A target band gap among crystals that contain tin

The aim is to find, among 10 crystals that contain tin, one with a band gap of 3.493 eV to within 0.100 eV. Each candidate was calculated in turn with HSE06@PBE in GPAW. The geometries used here come from an earlier relaxation with PBE.

Known values of the mean atomic mass for the candidates are as follows.

| candidate | mean atomic mass (u) |
|---|---|
| Cd2SiSnN4 (Pc) | 53.46 |
| Ge2SnSe3 (Cm) | 83.48 |
| MgSn3PbTe2Se3 (Cm) | 107.97 |
| K2Si2Sn2O7 (P-3m1) | 37.21 |
| Ge2SnTe3 (Cm) | 107.80 |
| Mg2HfSnO6 (I4/m) | 44.18 |
| HfSi2SnO8 (Imm2) | 40.11 |
| HfSnPb2O6 (I4/m) | 80.76 |
| CaSn2PbO6 (P4/mmm) | 58.07 |
| ZrGeSn2O8 (I-4) | 44.11 |

Earlier results for crystals that contain tin suggest that the band gap is mostly smaller where the mean atomic mass is higher, and the search uses this as a guide.

The search starts with HfSi2SnO8, giving 4.476 eV.

Above the target, hence a higher mean atomic mass: CaSn2PbO6, with 58.07 u, gives 2.944 eV.

Linearly, the target should lie at a mean atomic mass of about 51.63 u. The nearest remaining crystal is Cd2SiSnN4 (53.46 u), which gives 1.601 eV.

Cd2SiSnN4 does not follow the rule of thumb: its result lies further from the target, so the mean atomic mass alone is not enough. We continued. Since the value falls short, we chose ZrGeSn2O8, with a lower mean atomic mass of 44.11 u, and obtained 3.483 eV.

This crystal matches the target of 3.493 eV, and the search stops.